This search goes through 11 crystals of space group P-6m2 to find an elastic constant C11 of 103.64 GPa within 8.00 GPa. The calculations use PET-OMat-S in UPET, one candidate at a time. Previous calculations give the volume per atom of all candidates. They are shown in the following table.

| candidate | volume per atom (Å³) |
|---|---|
| Sc7V | 23.2 |
| SrCdGe | 28.3 |
| CoNi4Pd5 | 13.3 |
| Y2Mn2N3Cl3 | 18.1 |
| Al7Ag | 16.6 |
| ScV2IN2 | 14.2 |
| Al2AgSn2Sb | 23.2 |
| CoNi2Cu | 11.0 |
| InCu2Sn | 19.2 |
| LaY2 | 34.4 |
| Rb2HfCdTe4 | 42.7 |

We rely on a trend found in earlier results for crystals of space group P-6m2. A larger volume per atom there mostly comes with a lower elastic constant C11. This trend informs which candidate to try.

1. The first calculation, for InCu2Sn, gives 90.53 GPa.
2. Since the value is too low, Al7Ag is taken next for its smaller volume per atom of 16.6 Å³. The result is 105.87 GPa.

This crystal is the one that was sought. Its value matches the target of 103.64 GPa within the tolerance.